Screening crystals that contain molybdenum by maximum zone-centre phonon frequency without LO shift

Which of these 12 crystals that contain molybdenum has a maximum zone-centre phonon frequency without LO shift of 314 cm⁻¹, within 30 cm⁻¹? We find out by running PET-OMAD-S in UPET on one candidate at a time.

We start with what we have, the mean atomic mass of every candidate:

```
candidate           mean atomic mass (u)
MoSi2 (Cmcm)                       50.71
ZrHfW2Mo2 (Imm2)                  138.22
WMo (Cmmm)                        139.90
Re2MoO9 (Cmmm)                     51.03
WMoAs2P2 (Cm)                      81.93
Al5Mo (P6_322)                     38.48
Na2TiMoO6 (R3)                     28.58
TaReMoP3 (P-6)                     92.67
IrWMoO9 (P4mm)                     51.33
V2Mo (cubic Laves)                 65.94
MoPb2 (P6_222)                    170.12
TaMoN2 (Pmma)                      76.23
```

If we look at earlier results for crystals that contain molybdenum, a higher mean atomic mass mostly comes with a lower maximum zone-centre phonon frequency without LO shift. We choose the next candidate with that in mind. The first candidate is Al5Mo, which gives 392 cm⁻¹. That lands too high. We choose IrWMoO9, which has a higher mean atomic mass of 51.33 u, and get 891 cm⁻¹. The rule of thumb fails for IrWMoO9, whose result moves away from the target. We note that mean atomic mass isn't all that counts and keep going. Since we're above the target, we try WMo, with its higher mean atomic mass of 139.90 u. It gives 239 cm⁻¹. We take a linear estimate through the last two results: a mean atomic mass of about 129.71 u. The best match left is ZrHfW2Mo2, at 138.22 u, which gives 307 cm⁻¹. Here we find it: this is the crystal we are after.